Matching a wanted mean nearest-neighbour distance within crystals of space group I4/mmm

Which of these 12 crystals of space group I4/mmm has a mean nearest-neighbour distance of 2.572 Å, within 0.040 Å? We calculate the mean nearest-neighbour distance one candidate at a time with PET-OMAD-S in UPET. This table gives the known mean atomic mass for every candidate.

| candidate | mean atomic mass (u) |
|---|---|
| Sc2GeS4 | 42 |
| CaLaBi | 129 |
| Ba2ZnN2 | 74 |
| BaCdSb2 | 123 |
| CaCu2P2 | 46 |
| Zr4GeO10 | 40 |
| Zr4Sb4C | 96 |
| ZrZn3 | 72 |
| TiGa5Cu2 | 65 |
| Hf2NbN3 | 82 |
| Sc3AlN4 | 27 |
| SrAl2Ag2 | 71 |

Earlier results for crystals of space group I4/mmm show that those with a higher mean atomic mass mostly have a larger mean nearest-neighbour distance. We use this to choose the next candidate.

Starting with TiGa5Cu2, we get 2.622 Å. Since that is too high, we choose Sc2GeS4, with a lower mean atomic mass of 42 u, and obtain 2.559 Å. The search stops with this crystal, since it is the one we were looking for.